## Picking one of the crystals that contain gallium by its band gap

Which of 13 crystals that contain gallium has a band gap of 0.950 eV, within 0.100 eV? To find out, we calculate the band gap for one candidate after another with BLYP in SIESTA 5.4.2. The geometries were taken from an earlier relaxation with r2SCAN.

Each candidate's mean atomic mass is known in advance, as shown in the following table.

| candidate | structure | mean atomic mass (u) |
|---|---|---|
| Sc3Al3Ga2In3BN12 | P3 | 36.6 |
| Sc3Al3Ga3In2BN12 | P3 | 34.7 |
| YGaPt2 | P6_3/mmc | 137.2 |
| Al5GaN6 | P4/mmm | 24.1 |
| AlGaAsP | Pmm2 | 50.7 |
| GaIn4As3N8 | P3m1 | 54.1 |
| Sc3Al2GaN6 | Cm | 28.5 |
| Sc3Al3GaIn4BN12 | P3 | 38.5 |
| Sc3Al3Ga5BN12 | P31m | 31.0 |
| Al3GaIn4N8 | P3m1 | 45.1 |
| GaAgRe2 | P4/mmm | 137.5 |
| Ga3In2N5 | R3m | 50.9 |
| GaInO3 | R-3 | 46.5 |

For crystals that contain gallium, earlier results suggest that the mean atomic mass and the band gap mostly move in opposite directions, so those with a higher mean atomic mass tend to have a smaller band gap. This guides the choice.

A first calculation for Sc3Al3GaIn4BN12 gives a band gap of 1.516 eV. The target lies below this value. The next crystal should have a higher mean atomic mass, and GaIn4As3N8, at 54.1 u, is chosen. Its result is 0.000 eV. Drawing a straight line through the two latest results suggests a mean atomic mass of roughly 44.3 u. The closest remaining crystal is Al3GaIn4N8, at 45.1 u, which yields 0.752 eV. The search is closed without a match. In the course of three runs, the computed results and the search rule together indicated that the crystal we want should have a mean atomic mass between 38.5 u and 45.1 u, yet none of the candidates still left to try has a mean atomic mass in that span. The closest we came was with Al3GaIn4N8, at 0.752 eV.